Selection among films that contain hafnium by density of states near the Fermi level

Here the aim was a density of states near the Fermi level of 0.79 states/eV per atom, within 0.03 states/eV per atom, among 15 films that contain hafnium. Each candidate was calculated in turn at the PBE level in the unnamed code.

For each candidate, the table below lists the mean nearest-neighbour distance from earlier calculations.

| candidate | crystal structure | film | mean nearest-neighbour distance (Å) |
|---|---|---|---|
| Hf2CuPt(110) | P4/mmm | 7.0 Å | 2.79 |
| HfTi2(100) | C2/m | 10.6 Å | 2.85 |
| HfTiSbP(11-20) | P6_3mc | 3.7 Å | 2.52 |
| HfTi3CN3(11-20) | R3m | 6.2 Å | 2.02 |
| HfWO4(100) | P-1 | 15.0 Å | 2.03 |
| HfTa2Mo2C5(110) | C2/m | 11.9 Å | 2.10 |
| ZrHf2NbSi4(010) | – | 11 Å, Nb at the surface | 2.56 |
| HfW5N6(10-10) | P-31m | 8.6 Å | 2.11 |
| HfTaNb2C3(11-20) | R3m | 4.8 Å | 2.11 |
| HfOs2(10-10) | P6_3/mmc | 4.5 Å | 2.64 |
| Hf2InC(10-10) | P6_3/mmc | 8.6 Å | 2.45 |
| Hf2TiWC4(010) | C2/m | 4.8 Å | 2.14 |
| ZrHfN(100) | Pmn2_1 | 8.2 Å | 2.16 |
| HfNbO4(100) | Pmmn | 3.6 Å | 1.98 |
| HfTiSi2Ge2(110) | F222 | 6.5 Å | 2.53 |

For films that contain hafnium, earlier results indicate that the density of states near the Fermi level is mostly higher where the mean nearest-neighbour distance is larger. This served as a guide in the search.

With HfTaNb2C3(11-20) as the first candidate, the density of states near the Fermi level is 0.73 states/eV per atom.

Next, ZrHfN(100) was chosen for its larger mean nearest-neighbour distance of 2.16 Å, since the previous value was too low. It yields 0.81 states/eV per atom.

No other candidates were needed, because this crystal meets the target of 0.79 states/eV per atom within the tolerance.